The aim is to find, among 14 films with (11-20) faces that contain carbon, one with a work function of 4.9 eV, within 0.1 eV. Candidates are calculated one by one with PBEsol in VASP. The table lists the mean nearest-neighbour distance for each candidate, taken from earlier calculations.

| candidate | crystal structure | film | mean nearest-neighbour distance (Å) |
|---|---|---|---|
| Ta2CN(11-20) | P3m1 | 4.8 Å | 2.0136 |
| ZrNbCN(11-20) | R3m | 4.8 Å | 2.1511 |
| ZrHfCN(11-20) | R3m | 6.5 Å | 2.1314 |
| TaNbC(11-20) | P3m1 | 7.8 Å | 2.1120 |
| ZrSiC2(11-20) | P3m1 | 8.3 Å | 1.9661 |
| TaNbC2(11-20) | P-6m2 | 6.0 Å | 2.1002 |
| ZrWC(11-20) | P3m1 | 7.8 Å | 2.1051 |
| VWCN(11-20) | R3m | 7.5 Å | 1.9471 |
| SiC2(11-20) | P-3m1 | 7.3 Å | 1.5952 |
| ZrVC2(11-20) | R-3m | 7.8 Å | 2.0582 |
| Ti2AlC(11-20) | P6_3/mmc | 7.6 Å | 2.2076 |
| TaAlSiC(11-20) | R3m | 7.6 Å | 2.1335 |
| NbSi3C4(11-20) | P3m1 | 4.7 Å | 1.8497 |
| SiC3(11-20) | R3m | 8.5 Å | 1.5845 |

For films with (11-20) faces that contain carbon, earlier results show mean nearest-neighbour distance and work function mostly moving in opposite directions. A larger mean nearest-neighbour distance therefore points to a smaller work function.

1. Candidate one is Ta2CN(11-20), at 4.0 eV.
2. This is too low, so the next candidate has a smaller mean nearest-neighbour distance: SiC3(11-20), at 1.5845 Å. It gives 5.0 eV.

The search ends here. This crystal meets the target of 4.9 eV.